To find the strain along [001] under uniaxial stress at which TiSi3O8 (P-4m2) has a minimum direct gap of 4.271 eV, within 0.005 eV, a series of PBEsol calculations was run in VASP. Only the settings -1, 0, +1 and +2 % were available for the runs.

The first run, at 0 %, gives 4.303 eV.
The value is above the target. Since one run alone does not indicate the direction, a second calculation follows at +1 %, yielding 4.273 eV.
This meets the target of 4.271 eV within the tolerance, so the search stops after two runs.